This search asks which of 11 crystals that contain nitrogen reaches an electronic permittivity of 5.2, with a tolerance of 0.2. The calculations use PBEsol in the unnamed code and treat the candidates one by one. Earlier calculations have already provided the band gap for every candidate, as shown in the table below.

```
candidate   structure  band gap (eV)
YScAlGaN4          Pm            1.8
Y3ScGa2N6          Cm            1.7
Al2BN3           P3m1            4.3
ScAl5N6          P3m1            3.0
YAl2GaN4           Pm            2.1
Al5InN6          P31m            3.0
YSc2Ga2N5        R-3m            0.9
Sc2Ga2InN5       C2/m            1.9
Si2GeN4            P1            3.7
ZnGa2GeN4       I-42m            1.6
Th2SN2         I4/mmm            1.8
```

To choose among the candidates, we rely on earlier results for crystals that contain nitrogen. In those, a larger band gap has mostly been accompanied by a lower electronic permittivity.

A first calculation for Th2SN2 gives 8.6. The result is too high. Following our rule, we turn to Si2GeN4, which has a larger band gap of 3.7 eV, and obtain 4.6. That falls short of the target, so we move to a smaller band gap and calculate ScAl5N6 (3.0 eV). The result is 5.1. With this result we have found the crystal we were after, and no further calculations are needed. In total, the search for 5.2 took three runs.